**Crystals that contain silicon with a prescribed minimum direct gap**

Search among 13 crystals that contain silicon for a minimum direct gap of 2.299 eV, within 0.200 eV. Each candidate is calculated separately with PBE+D3, using GPAW. The geometries come from an earlier relaxation with r2SCAN. For each candidate, the mean atomic mass is already available:

```
candidate     structure  mean atomic mass (u)
SiC         zinc blende                  20.0
Mg2SiGeO6            Cc                  24.5
SiO2              I-42d                  20.0
SiGeO4             Pmma                  27.5
SnSiO4             Pmma                  35.1
SiO2             P6_422                  20.0
MgSiO3              R-3                  20.1
Si2GeSnO8          Immm                  31.3
Mg2Si      antifluorite                  25.6
SiC            wurtzite                  20.0
SiGeO4           C222_1                  27.5
SiO2             P6_222                  20.0
SiO2             rutile                  20.0
```

The choice is guided by earlier results for crystals that contain silicon: in these, a higher mean atomic mass mostly comes with a smaller minimum direct gap.

For SiGeO4 (C222_1), the first candidate, the calculated minimum direct gap is 4.509 eV. The value is above the target. The next candidate, SnSiO4, has a higher mean atomic mass of 35.1 u and yields 2.386 eV. The tolerance is met, and the search ends with this crystal.